**Screening crystals of space group Pmm2 by minimum direct gap**

One at a time, 14 crystals of space group Pmm2 are calculated with PBEsol in GPAW until one reaches a minimum direct gap of 2.9 eV, within 0.1 eV.

From earlier calculations, the candidates have the following volumes per atom:

| candidate | volume per atom (Å³) |
|---|---|
| Zr3TiS8 | 22.98 |
| BaSrZr2O6 | 14.33 |
| HfTiPb2O6 | 13.44 |
| BeCd2PbSe4 | 26.32 |
| Si5Ge6Sn | 22.46 |
| Ba2ZrTiO6 | 13.76 |
| MgBeCd2Se4 | 24.40 |
| Zr3TiSe8 | 25.60 |
| Ba3MgSn4O12 | 13.82 |
| MgZnO2 | 11.87 |
| ZnPbSeS | 27.57 |
| Zr3TiO8 | 10.74 |
| MgZnHg2Se4 | 26.54 |
| LiZr2BiSe6 | 28.39 |

In earlier results for crystals of space group Pmm2, those with a larger volume per atom mostly have a smaller minimum direct gap. The choice of candidate follows this trend.

The search starts with Ba3MgSn4O12, which gives 1.4 eV. Too low, so the search moves to a smaller volume per atom and takes Zr3TiO8 (10.74 Å³), which yields 2.9 eV. The search ends here. This crystal meets the target of 2.9 eV.